### Finding the pressure that gives ZnNiSn2 (P-3m1) the wanted Fermi velocity

For ZnNiSn2 (P-3m1), we search for the pressure that gives a Fermi velocity of 9.49 ×10⁵ m/s within 0.03 ×10⁵ m/s, calculating each setting with PBE in GPAW. The structures used here were not relaxed with the same method: they had been relaxed with PBEsol beforehand. Keep in mind that calculations are available only at 0, 2.5, 5 and 7.5 GPa, so the answer has to be one of these settings.

Starting at 5 GPa, we find 9.32 ×10⁵ m/s. Too low. To learn which direction helps, we make a second run at 2.5 GPa and obtain 9.12 ×10⁵ m/s. Fitting a straight line to the last two results suggests 7.1 GPa. Rounding to the nearest available setting, we run 7.5 GPa and get 9.50 ×10⁵ m/s. The run at 7.5 GPa gives 9.50 ×10⁵ m/s and meets the target of 9.49 ×10⁵ m/s, after three runs.